Here the goal is a mean nearest-neighbour distance of 2.039 Å for Si2GeC (P-4m2), within 0.002 Å, and the setting to vary is biaxial strain in the (001) plane. All runs use LDA in VASP 6.6.1. As for the grid, it covers -2, -1, 0, +1 and +2 % and nothing in between, since no other settings could be run.

The first run, at 0 %, gives 2.051 Å. Given that stretching a crystal usually moves its atoms apart and that the result is too high, −2 % is next. That run returned 2.030 Å. From a linear estimate through the last two runs, the target should be near −1.1 %. The closest available setting, −1 %, gives 2.040 Å. With that, the target is met within tolerance and no further runs are needed.